Search over pressure for TiN (rock salt): the lattice parameter a should come to 4.2358 Å within 0.0010 Å. Calculations: MEAM, LAMMPS 22 Jul 2025. Calculations can be done at 0, 1.5, 3, 4.5 and 6 GPa only.

Starting at 0 GPa, the result is 4.2420 Å.

The value so far is too high. Since pressure usually shortens the lattice parameters, the next setting is 1.5 GPa, which gives 4.2354 Å.

The search ends at 1.5 GPa. Value 4.2354 Å, target 4.2358 Å, two runs in total.

Exactly 4.2358 Å corresponds to about 1.41 GPa, by interpolation.